### Tuning the minimum direct gap of AlGaInP3 (Imm2) by biaxial strain in the (001) plane

To determine the biaxial strain in the (001) plane that gives AlGaInP3 (Imm2) a minimum direct gap of 1.28 eV (within 0.01 eV), I performed calculations with PBE in VASP. Calculations are available only at the following settings: -1.5, 0, +1.5 and +3 %.

At 0 %, the starting point, the result is 1.36 eV. Being above the target, this result calls for a second run to establish the direction. At +3 % I obtain 1.14 eV.

A straight line through the last two runs reaches the target at about +1.1 %. The nearest available setting is +1.5 %, and there I obtain 1.28 eV. With this result inside the tolerance, no further runs are needed. The search took three runs.